### Search over the biaxial strain in the (11-20) plane for a specified band gap in LuH3O3 (P6_3)

For LuH3O3 (P6_3), we look for the biaxial strain in the (11-20) plane giving a band gap of 3.73 eV, accepting results within 0.01 eV. The calculations use PBEsol in VASP 6.6.1. Calculations can be carried out only at -3, -1.5, 0, +1.5 and +3 %, so any answer is restricted to these settings.

At 0 %, the initial run yields 3.79 eV. Too high. A single run cannot indicate the direction of change, so we try −3 % next, which gives 3.91 eV. A straight line through the last two runs reaches the target at about +1.5 %. The nearest available setting is +1.5 %, which gives 3.73 eV. With this value inside the tolerance, the workflow finishes.